**Which of the crystals that contain tellurium meets a target density?**

Which of 12 crystals that contain tellurium has a density of 8.0 g/cm³, within 0.1 g/cm³? To answer this, the density is calculated candidate by candidate at the r2SCAN level using the unnamed code. The candidates and their known values of the mean atomic mass are given in the following table.

| candidate | mean atomic mass (u) |
|---|---|
| KLuTe2 (R-3m) | 117.3 |
| Pb2TeO5 (C2/m) | 77.7 |
| HgTe (zinc blende) | 164.1 |
| SnPbTe2 (P4/mmm) | 145.3 |
| Pb4TeSO10 (Cm) | 71.8 |
| ZnTe (wurtzite) | 96.5 |
| ZnBeTeSe (P222_1) | 70.2 |
| PdTe (NiAs type) | 117.0 |
| ZnBeTeSe (Ima2) | 70.2 |
| PbTe (rock salt) | 167.4 |
| Pb6Te3SeS2 (Pmmm) | 147.4 |
| ZnBe3Te4 (P-43m) | 75.4 |

Previous results for crystals that contain tellurium reveal a positive correlation: those with a higher mean atomic mass mostly exhibit a higher density. This informs the order of evaluation. For the first candidate, ZnTe, the calculated density is 5.6 g/cm³. Since the result lies below the target, the next candidate should have a higher mean atomic mass. The choice is HgTe (164.1 u), giving 7.7 g/cm³. The result is below the target, so PbTe, with a higher mean atomic mass of 167.4 u, is calculated next and gives 8.0 g/cm³. Agreement with 8.0 g/cm³ is achieved within the tolerance, identifying this crystal as the one sought.